Problem: find the biaxial strain in the (0001) plane for which the mean nearest-neighbour distance of Si3Ge6SnPb2 (P31m) is 2.507 Å, within 0.001 Å. Method: calculations with MS2, carried out in VASP. Only the settings -2.4, -1.6, -0.8 and 0 % are available for the runs, so the answer has to be one of these.

The search begins with a run at 0 %, which gives 2.515 Å. It is known that stretching a crystal usually moves its atoms apart. Since the value so far is too high, this points the search toward -1.6 %, and that setting gives 2.498 Å. A straight line through the last two runs reaches the target at about -0.75 %. The nearest available setting is -0.8 %, which gives 2.507 Å. Since this value lies within the tolerance, no further run is needed.